## Screening crystals of four elements by effective electron mass

The question is which of 12 crystals of four elements has an effective electron mass of 0.667 mₑ, within 0.060 mₑ. The effective electron mass is calculated with r2SCAN in VASP, one candidate at a time. Geometries were taken from a PBE relaxation done beforehand.

Each candidate has a known band gap from previous calculations. The table shows these values.

```
candidate	band gap (eV)
CaLi3MnN3 (R-3)	1.45
Si4GeSnO12 (C2)	4.27
ZrHfGe2O8 (Pmmm)	1.46
ZrSiGeO6 (P2)	4.95
TiSnPb2O6 (Fm-3m)	3.02
Sc2TaNbO8 (P2)	4.06
Mg4SiSnO8 (C2/m)	3.58
Cd3Hg2SeS4 (R3m)	0.35
YAlBN3 (P3m1)	1.75
Mg3Zn3Cd2O8 (P3m1)	1.06
NbPb2BiO6 (Pmm2)	1.81
Mg2ZrSiO6 (R3)	5.23
```

Earlier results for crystals of four elements show a trend. Those with a larger band gap mostly have a larger effective electron mass. This trend guides the choice of candidates.

The first crystal tried is Mg2ZrSiO6, with an effective electron mass of 1.201 mₑ.

The value is too high. The next crystal, Mg4SiSnO8, has a smaller band gap of 3.58 eV. The result is 0.345 mₑ.

From a straight line through the last two results, the band gap should be about 4.20 eV. Si4GeSnO12, with 4.27 eV, is the nearest one left. It gives 0.654 mₑ.

The search is complete after three runs. This crystal meets the target.